## The volume per atom of crystals with the cubic perovskite structure: a search for a target value

Which crystal should we pick? The candidates are 10 crystals with the cubic perovskite structure. The goal is a volume per atom of 42.5 Å³, within 1.0 Å³. We compute the volume per atom of each candidate separately, with r2SCAN in VASP. To guide the choice, we use the mean atomic mass. It is known for all candidates, as listed below.

<table>
<tr><th>candidate</th><th>mean atomic mass (u)</th></tr>
<tr><td>ScTiO3</td><td>28.16</td></tr>
<tr><td>NbPbO3</td><td>69.62</td></tr>
<tr><td>CsCdI3</td><td>125.20</td></tr>
<tr><td>ZrSnO3</td><td>51.59</td></tr>
<tr><td>NaCaBr3</td><td>60.56</td></tr>
<tr><td>RuPbO3</td><td>71.25</td></tr>
<tr><td>SiPbO3</td><td>56.66</td></tr>
<tr><td>CsSbO3</td><td>60.53</td></tr>
<tr><td>CsPbBr3</td><td>115.96</td></tr>
<tr><td>LiPbBr3</td><td>90.77</td></tr>
</table>

For crystals with the cubic perovskite structure, past results show a trend. When the mean atomic mass is higher, the volume per atom is mostly larger as well. We let this guide the search.

We begin with ScTiO3. Its calculated volume per atom is 11.1 Å³. To bring the value up, the next candidate has a higher mean atomic mass: LiPbBr3 (90.77 u). The result is 40.9 Å³. With the result below the target, the search moved to CsPbBr3, whose mean atomic mass is higher at 115.96 u, and obtained 41.4 Å³. Since the value is too low, a crystal with a higher mean atomic mass is chosen next. This is CsCdI3, with 125.20 u, and it gives 42.8 Å³. That is our crystal. In total we made four runs.